Finding the strain along [100] under uniaxial stress at which CoNiSi4 (P4/mmm) reaches a target volume per atom

The question addressed here is which strain along [100] under uniaxial stress brings the volume per atom of CoNiSi4 (P4/mmm) to 12.996 Å³, to within 0.006 Å³, and it is answered by a series of PBE calculations with VASP. Only the settings -0.75, 0, +0.75 and +1.5 % are admissible in the runs, which means that the search proceeds over these values alone.

The first run, at +0.75 %, gives 13.039 Å³.

As the current result is too high and stretching a crystal usually gives it more volume, the search continues on the side this indicates, with -0.75 %. That run gives 12.954 Å³.

From a straight line through the last two points, the target should lie at about -0.01 %. The closest setting that can be used is 0 %, which yields 12.994 Å³.

The target of 12.996 Å³ is thus met within the tolerance, which concludes the search.